At which biaxial strain in the (001) plane does the maximum zone-centre phonon frequency without LO shift of GdBrO (P4/nmm) reach 525.2 cm⁻¹? A deviation of 2.0 cm⁻¹ is allowed. The runs use PBE+D3(BJ) in VASP. The settings at which a calculation may be performed are restricted to -3, -2, -1 and 0 %.

Start at 0 %. The result is 497.6 cm⁻¹.
The first run used a setting at one end of the range. Its result was too low. Only settings on one side remain. The next run uses -2 %. It gives 525.5 cm⁻¹.
This result is within the tolerance. In total the search used two runs.